At which share of Te replaced by Se does the lattice parameter b of GeSnSb4Te8 (single layer) reach 7.08 Å, within 0.02 Å? PET-OMAD-S calculations in UPET are used to find out. The accessible settings are limited to 0, 25, 50, 75 and 100 %.

Starting from 25 % gives 7.32 Å. This is too high, and one run does not show which way to go. A second run at 75 % gives 7.08 Å. With the result this close to 7.08 Å, within the tolerance, no further runs are needed. The search took two runs.